At which pressure the lattice parameter a of ZrO2 (P4_2/nmc) comes to 3.5946 Å, within 0.0010 Å, is settled here by calculations with PBEsol in SIESTA. Only the settings 0, 1.5, 3 and 6 GPa were available for the runs.

First, 6 GPa is tried, giving 3.5667 Å. It is known that pressure usually shortens the lattice parameters. With the present value too low, the next run therefore uses 1.5 GPa, which yields 3.5867 Å. A straight line through the last two runs reaches the target at about −0.3 GPa. The nearest available setting is 0 GPa, and it gives 3.5940 Å. With this value inside the tolerance, the search is complete after three runs.